### Finding the biaxial strain in the (0001) plane that gives SrGaGeH (P3m1) the volume per atom we want

We run GPAW with MS2 on SrGaGeH (P3m1) and change the biaxial strain in the (0001) plane until the volume per atom lands on 19.67 Å³, within 0.04 Å³. We can only run calculations at 0, +1, +2 and +3 %, so those are the settings we have to work with.

Our first try is at 0 %, and it comes out at 19.13 Å³. Right now we are too low. Here the physics helps: stretching a crystal usually gives it more volume. That points us to +2 %, which gives 19.65 Å³. That is within the tolerance, so we stop here after two runs.